We search 9 crystals of space group R-3m that contain nickel for a crystal with a density of 8.26 g/cm³, accepting deviations up to 0.20 g/cm³. Each candidate is calculated separately with PW91 in SIESTA.

For every candidate the mean atomic mass is known in advance, and it is given in the table below.

```
candidate   mean atomic mass (u)
Ni4CuAuSn2                    92
CoNiSi4                       38
Ni3Cu3Sn2                     76
Ni4CuPdSn2                    80
FeNi                          57
NiPd                          83
NiO                           37
Ni4CuAgSn2                    80
CoNiSi2Ge2                    53
```

Among crystals of space group R-3m that contain nickel, a higher mean atomic mass has in earlier results mostly gone together with a higher density. The search uses this to decide which candidate to try.

The first candidate is CoNiSi2Ge2, for which the density comes out as 6.11 g/cm³.

The result is below the target, so we continue with Ni3Cu3Sn2, a candidate with a higher mean atomic mass (76 u), and obtain 9.06 g/cm³.

The result is above the target, so we continue with FeNi, a candidate with a lower mean atomic mass (57 u), and obtain 8.40 g/cm³.

With this value inside the tolerance, the crystal sought has been found, and the search ends after three runs.